The in-plane stress of SiC (I-4m2) as a function of biaxial strain in the (001) plane, with a search for a target value

Here I determine, with PET-OMAD-S calculations in UPET 0.3.1, the biaxial strain in the (001) plane at which SiC (I-4m2) has an in-plane stress of 2.070 GPa within 0.400 GPa. Only the settings -2, -1, +1 and +2 % can be calculated here.

The first run, at +2 %, gives 3.715 GPa. Because more stretching needs more tensile stress and the current value is too high, the next setting to try is −1 %. It gives −0.911 GPa. From a straight line through the last two points, the target should lie at about +0.9 %. The closest setting I can use is +1 %, and it gives 1.993 GPa. This falls within the tolerance, so I ended the search.